This section asks which biaxial strain in the (0001) plane gives MoSe2 (P6_3/mmc) a minimum direct gap of 1.265 eV, within 0.010 eV, and answers it with PBE+D3(BJ) calculations in GPAW. Calculations can be done at -2, -1, 0, +1 and +2 % and at no other setting.

The first value, obtained at −1 %, is 1.544 eV. With the value too high and the direction unknown after one run, the next run is at +1 %. It yields 1.352 eV. A straight line through the last two runs reaches the target at about +1.9 %. The nearest setting available is +2 %, which gives 1.265 eV. The result lies close enough to 1.265 eV, so the search stops after three runs.